Matching a wanted volume per atom within crystals of space group P-3m1

We have 13 crystals of space group P-3m1 and want one whose volume per atom is 18.7 Å³, give or take 0.7 Å³. The volume per atom is calculated with PBE in VASP, one candidate at a time.

The table gives the known mean atomic mass of each candidate.

```
candidate,mean atomic mass (u)
Ho4S,138.36
Be3Bi2,89.00
As3Se2,76.54
In2SnTe2,120.71
PdPt2S6,76.55
GeB2C3,21.71
Zr7B,81.17
LuSiN2,57.77
Ga2SeS2,56.51
AlIn3N2,66.58
Sc3I2,77.73
Y2Si2F,50.60
B2SbP3,39.38
```

For crystals of space group P-3m1, past results suggest that a larger volume per atom usually comes with a higher mean atomic mass. We pick candidates with that in mind. We began with LuSiN2, whose volume per atom comes out at 10.3 Å³. That is too low, so we moved to a crystal with a higher mean atomic mass: Be3Bi2, at 89.00 u. It gives 19.1 Å³. This crystal meets the target of 18.7 Å³, which completes the search.